For YGa2InN4 (Pmmm), the pressure giving a volume per atom of 11.69 Å³, within 0.04 Å³, was sought. The runs used PET-MAD-S 1.6 in UPET. Runs were available for 0, 5, 10 and 15 GPa, and only for these.

The search began at 5 GPa, which gave 11.44 Å³. It is known that pressure lowers the volume per atom. With the value too low, 0 GPa was chosen next and gave 11.72 Å³. The result lay within the tolerance of the target, so no further runs were made. Interpolation between the runs put exactly 11.69 Å³ at about 0.54 GPa.